Screening point defects in crystals that contain phosphorus for a target maximum gap near the Fermi level

The question here is which of 12 point defects in crystals that contain phosphorus has a maximum gap near the Fermi level of 1.16 eV, to within 0.05 eV. I calculated the maximum gap near the Fermi level of the candidates one after another with HSE06, using the unnamed code. Earlier calculations provide the distance to the site's neighbours for each of the candidates. These values are collected in the table below.

| candidate | crystal structure | defect | mean distance to neighbours (Å) |
|---|---|---|---|
| CdGeP2 | I-42d | Cl-doped, cell of 32 atoms | 2.7775 |
| Zn3P2 | P4_2/nmc | Cd-doped, cell of 40 atoms | 2.5980 |
| Mg2InPN4 | Pmn2_1 | Ge-doped, cell of 64 atoms | 1.8855 |
| BeCdGe2P4 | I-4 | Hg-doped, cell of 40 atoms | 2.4958 |
| CuPN2 | I-42d | 6.25% Mo | 1.8926 |
| ZnCdSi2P4 | I-4 | Au-doped, cell of 40 atoms | 2.4333 |
| MgSnAsP | I2_12_12_1 | Te-doped, cell of 32 atoms | 2.8312 |
| Zn2Si2As3P | C2 | Te-doped, cell of 32 atoms | 2.6329 |
| In3AgP2Te2 | P-4m2 | Ge-doped, cell of 32 atoms | 2.6008 |
| ZnSiP2 | I-42d | 10% Sn | 2.4766 |
| KPH2O4 | Fdd2 | Si-doped, cell of 32 atoms | 1.6313 |
| In3CuP2Te2 | P-4m2 | Ge-doped, cell of 32 atoms | 2.5918 |

I chose candidates using a trend seen in earlier results for point defects in crystals that contain phosphorus: those with a larger distance to the site's neighbours mostly have a smaller maximum gap near the Fermi level.

I began with Ge-doped In3AgP2Te2 and found a maximum gap near the Fermi level of 0.63 eV. That is too low. Moving to a smaller distance to the site's neighbours, I calculated Au-doped ZnCdSi2P4, whose distance to the site's neighbours is 2.4333 Å, and found 1.25 eV. Drawing a straight line through the two most recent points, I expect the target at a distance to the site's neighbours of roughly 2.4576 Å. I therefore calculated ZnSiP2 with 10% Sn, whose distance to the site's neighbours of 2.4766 Å is the closest left, and obtained 2.03 eV. The result for ZnSiP2 with 10% Sn moved away from the target, contrary to the rule of thumb, so the distance to the site's neighbours is evidently not all that matters. I continued the search nonetheless. Since the result is above the target, the next candidate was Cd-doped Zn3P2, with a larger distance to the site's neighbours of 2.5980 Å. This gave 1.14 eV. This crystal is therefore the one I was looking for.